Aim: find the pressure at which Ca3Ga (Fm-3m) has a lattice parameter a of 7.36 Å, within 0.03 Å. Method: MACE-MPA-0, run in MACE. Runs are possible only at 0, 2, 4 and 6 GPa.

The search begins at 0 GPa, which gives 7.86 Å. So far the result is too high. It is known that pressure usually shortens the lattice parameters. The search therefore moves to 4 GPa, which gives 7.47 Å.

A straight line through the two latest points meets the target at roughly 5.1 GPa. Next is 6 GPa, the nearest available, giving 7.36 Å. The result is within the tolerance. The search is complete after three runs.